Here's a search for the biaxial strain in the (0001) plane at which WMoTe2S2 (P-6m2) has a volume per atom of 22.60 Å³ (tolerance 0.05 Å³). All runs are rVV10, done in the unnamed plane-wave code. For reference, the setup only allows runs at -1.6, -0.8, 0, +0.8 and +1.6 %.

At 0 %, the first calculation comes out at 22.22 Å³.
As the value is too low and stretching a crystal usually gives it more volume, the search shifts to +0.8 %. That run gave 22.49 Å³.
The value moved towards the target without reaching it, so +1.6 %, further along, is next. It comes out at 22.75 Å³.
No setting hits the target here. +0.8 % and +1.6 % are neighbours, and 22.60 Å³ lies between their results, but neither lands within the tolerance. The closest is +0.8 %, with 22.49 Å³. A straight line between the two results reaches 22.60 Å³ at about +1.14 %.